**Screening crystals of space group Pm-3m for a target shear modulus**

This workflow searches 9 crystals of space group Pm-3m for a shear modulus of 65.8 GPa, accepting results within 2.0 GPa. Each candidate is calculated in turn with PBEsol in VASP 6.6.1. For reference, the table below lists the mean nearest-neighbour distance of every candidate, taken from earlier calculations.

| candidate | mean nearest-neighbour distance (Å) |
|---|---|
| Na4IBr3 | 3.03 |
| La3ScP4 | 2.92 |
| K3IO | 2.85 |
| Na3LiCl4 | 2.75 |
| Na4ICl3 | 2.93 |
| CdSn3S4 | 2.83 |
| Ti3CoSi8 | 2.32 |
| Na4IF3 | 2.71 |
| NdB6 | 1.83 |

The choice of candidate is guided by earlier results for crystals of space group Pm-3m: in these, the mean nearest-neighbour distance and shear modulus mostly move in opposite directions, so a larger mean nearest-neighbour distance points to a lower shear modulus. For the first candidate, Na4IF3, the result is 15.7 GPa. Since the value is too low, Ti3CoSi8 is tried next because of its smaller mean nearest-neighbour distance of 2.32 Å. Its result is 30.4 GPa. The last result is short of the target, so the search moves to NdB6, which has a smaller mean nearest-neighbour distance (1.83 Å). It returns 114.1 GPa. After three runs, the workflow stops without finding a suitable crystal. The rule that guided the search, taken together with the values obtained, places the required mean nearest-neighbour distance between 1.83 Å and 2.32 Å. No untried candidate lies within that interval. The nearest value came from Ti3CoSi8, with 30.4 GPa.